## Screening crystals that contain indium for a specified Young's modulus

Problem: 15 crystals that contain indium are candidates for a Young's modulus of 297 GPa, within 8 GPa. We calculate them one by one with PET-MAD-S 1.6 in UPET. Start from volume per atom, known for each candidate from earlier calculations.

```
candidate            volume per atom (Å³)
In4SeS3 (Pm-3m)                      23.2
Al3In (I4/mmm)                       18.3
Ba4Y2ScInSe10 (Cm)                   29.9
Y2Al5In (I4/mmm)                     20.0
InAg7 (Fm-3m)                        18.0
Al4In4SbAs3P4 (R3m)                  25.1
YSc2InN4 (R3m)                       12.4
YIn2N3 (P-3m1)                       13.2
Sc5InN6 (Cm)                         13.5
In4BiSbP2 (Cm)                       30.8
GaIn4Sb2As3 (R3m)                    29.9
NaInS2 (I-42d)                       26.5
GaIn3Sb4 (Cm)                        33.4
Al5In2Sb4AsP2 (Cm)                   27.0
Ga5In2As7 (Cm)                       24.3
```

Earlier results for crystals that contain indium show volume per atom and Young's modulus mostly moving in opposite directions: a larger volume per atom, a lower Young's modulus. The next candidate is chosen accordingly.

The first candidate is InAg7, with a Young's modulus of 69 GPa. To bring the value up, we choose a smaller volume per atom. YSc2InN4 has 12.4 Å³ and gives 292 GPa. This crystal meets the tolerance and ends the search.